Our task is to find, among 13 crystals of space group Imm2, a crystal with a transverse speed of sound of 1.5 km/s, within 0.1 km/s. Each candidate gets its own PET-MAD-S 1.6 calculation in UPET. The table gives the mean atomic mass of each candidate, which we know from the start:

| candidate | mean atomic mass (u) |
|---|---|
| Ga5SbAs2P2 | 68.2 |
| ZnHg2Te2Se | 133.5 |
| AlGa2As2P | 57.9 |
| BaGe6N8 | 45.7 |
| Ba4LiAuPt2As4 | 120.3 |
| Al5SbAs2P2 | 46.8 |
| Al2Ga3Sb3N2 | 65.6 |
| Ga5P4N | 48.7 |
| GaInTlSb3 | 125.7 |
| Si2Ge3Pb | 80.2 |
| In5SbAs2P2 | 90.8 |
| Al3In2As3P2 | 59.7 |
| In3AsPN | 77.4 |

For crystals of space group Imm2, earlier results tell us something useful: when the mean atomic mass is higher, the transverse speed of sound is mostly lower. So we let the mean atomic mass steer the search. We try AlGa2As2P first and find 3.1 km/s. That lands too high. We choose GaInTlSb3, which has a higher mean atomic mass of 125.7 u, and get 1.8 km/s. Too high. We move to a higher mean atomic mass and take ZnHg2Te2Se, whose mean atomic mass is 133.5 u. It gives 1.5 km/s. That is the one we want, so we stop the search after three runs.